Among 8 crystals that contain phosphorus, one with a band gap of 4.70 eV, within 0.05 eV, was sought. Each candidate was calculated in turn with HSE06+D3(BJ) in VASP. Relaxed structures were taken from prior PBEsol calculations.

Known values of mean atomic mass for the candidates are listed below.

| candidate | structure | mean atomic mass (u) |
|---|---|---|
| Ca12AsP3N4 | Pm | 35.24 |
| Si2As3PO14 | P1 | 26.79 |
| Na3PSe2S2 | P2_1 | 40.25 |
| In2SbP | P-4m2 | 95.59 |
| Ga4InAs2P3 | P1 | 63.65 |
| AlGa3As2P2 | R3m | 55.99 |
| AlP | zinc blende | 28.98 |
| GaIn3P4 | P3m1 | 67.26 |

The choice of the next candidate was guided by earlier results for crystals that contain phosphorus: in these, a higher mean atomic mass was mostly found together with a smaller band gap.

1. GaIn3P4 was taken as the first candidate. Its band gap was 1.36 eV.
2. The result was below the target, and the next candidate was chosen with a lower mean atomic mass. This was AlP (28.98 u), which gave 2.31 eV.
3. Since the value was too low, Si2As3PO14 was calculated next, as its mean atomic mass of 26.79 u was lower. The result was 4.67 eV.

The value was within the tolerance, so this crystal was taken as the result of the search.